**Finding a crystal with a chosen transverse speed of sound among crystals of space group Amm2**

To find which of 10 crystals of space group Amm2 has a transverse speed of sound of 3.673 km/s within 0.100 km/s, I calculated the transverse speed of sound for one candidate at a time with PET-MAD-S 1.6 in UPET 0.3.1.

Here are the volumes per atom of the candidates, taken from calculations done before:

| candidate | volume per atom (Å³) |
|---|---|
| CsRbSr2Cl6 | 33.4 |
| InAg9AuBi | 18.8 |
| Y2GaIn2As | 23.3 |
| ZrPN3 | 14.6 |
| Al3In3Sb2AsP3 | 25.9 |
| Ta2Si3Ge | 14.7 |
| V2Si3Ge | 12.8 |
| AlGaIn2SbAs3 | 27.0 |
| NbAlRu | 15.5 |
| TaNbVCN2 | 10.9 |

Earlier results for crystals of space group Amm2 show that those with a larger volume per atom mostly have a lower transverse speed of sound. That is a useful guide when choosing the next candidate. For ZrPN3, the first one tried, the transverse speed of sound is 4.293 km/s. The result is above the target, so I moved to a crystal with a larger volume per atom, namely NbAlRu (15.5 Å³). That gives 3.021 km/s. We are below the target, so I chose Ta2Si3Ge, which has a smaller volume per atom (14.7 Å³). The calculation gives 3.676 km/s. So this crystal is the one, found after three runs.